We ask at which strain along the line at right angles to a shortest lattice vector under uniaxial stress the minimum direct gap of WMoS4 (single layer) reaches 1.740 eV, within 0.006 eV. PW91 calculations in FLEUR answer this. Structural relaxation was done separately, with PBEsol. Calculations are available only at 0, +1, +2 and +3 %.

At 0 %, the result is 1.813 eV. The search began at an end of the available settings. That result exceeds the target. The next candidate is +2 %, on the only side left. It yields 1.738 eV. This is within the tolerance of the target, so the search stops. An interpolation between the runs places exactly 1.740 eV at about +1.95 %.